Among 10 films that contain zirconium, one with a density of states near the Fermi level of 0.540 states/eV per atom, within 0.010 states/eV per atom, is sought. Candidates are calculated one at a time with PBEsol in the unnamed plane-wave code. Earlier calculations give the following values of mean nearest-neighbour distance for the candidates:

| candidate | crystal structure | film | mean nearest-neighbour distance (Å) |
|---|---|---|---|
| ZrCrCN(11-20) | P3m1 | 9.1 Å | 1.939 |
| ZrNb3C4(11-20) | R-3m | 6.4 Å | 2.121 |
| Zr2HfN3(010) | C2/m | 14.4 Å | 2.203 |
| Zr2AsN(110) | P4/mmm | 5.0 Å | 2.295 |
| ZrB2(10-11) | – | 13 Å, Zr at the surface | 2.021 |
| ZrTaNb2N4(11-20) | P3m1 | 6.0 Å | 2.069 |
| ZrHf3Ta2Si4(100) | – | 14 Å, Zr at the surface | 2.565 |
| ZrTi3B2C2(100) | – | 9 Å, Zr at the surface | 2.016 |
| Zr3Hf4TiSi8(001) | – | 12 Å, Ti at the surface | 2.537 |
| ZrTa2Si3C6(11-20) | – | 10 Å, Zr at the surface | 1.918 |

Earlier results for films that contain zirconium show that a larger mean nearest-neighbour distance mostly goes with a higher density of states near the Fermi level. This guides the choice among the candidates. Zr2HfN3(010) comes first and gives 0.352 states/eV per atom. Too low, hence a larger mean nearest-neighbour distance. Zr3Hf4TiSi8(001), at 2.537 Å, gives 0.612 states/eV per atom. Too high. Next is Zr2AsN(110), whose mean nearest-neighbour distance is smaller at 2.295 Å, giving 0.520 states/eV per atom. Search ended without a match after three runs. From the results and the search rule, the wanted crystal should have a mean nearest-neighbour distance between 2.295 Å and 2.537 Å, but no untried candidate falls in that range. Closest result: Zr2AsN(110), at 0.520 states/eV per atom.